This section searches for the biaxial strain in the (110) plane that brings the minimum direct gap of MgTlH3 (cubic perovskite) to 2.617 eV, within 0.010 eV. All runs use LDA in ABINIT. The calculations use crystal structures that we relax beforehand with PBE. We can only run the calculations at 0, +1, +2 and +3 %.

The first run, at +1 %, gives 2.764 eV.
We are above the target but cannot yet tell which way to go, so we run at +2 % as well. This gives 2.690 eV.
We fit a straight line to the last two runs and find the target at roughly +3.0 %. Running at +3 %, the nearest available setting, gives 2.618 eV.
This lies within the tolerance of the target, so the search ends after three runs.